Searching crystals of space group I4/mmm for a given density

We are looking among 12 crystals of space group I4/mmm for one with a density of 6.031 g/cm³, give or take 0.200 g/cm³. Each candidate is calculated separately with LDA in CP2K 2026.2. This table gives the known mean atomic mass for every candidate.

```
candidate,mean atomic mass (u)
LaNi2Sn2,98.74
KAgO,54.32
TiGa3,64.26
LaCo2As2,81.32
CuO,39.77
YSc2InN4,43.71
LaCd4,117.71
Cr2In,72.94
Bi2SO2,96.40
Zr4Bi4C,134.76
Sc2BC2,24.95
Sn4PbS5,84.23
```

We can use what is known for crystals of space group I4/mmm. In earlier results, those with a higher mean atomic mass mostly had a higher density, so that is how we pick.

1. We start with KAgO: 4.425 g/cm³.
2. Below the target, so a higher mean atomic mass is next: Sn4PbS5 with 84.23 u. Result: 5.980 g/cm³.

That matches the target 6.031 g/cm³ within the tolerance, so this is the crystal we wanted.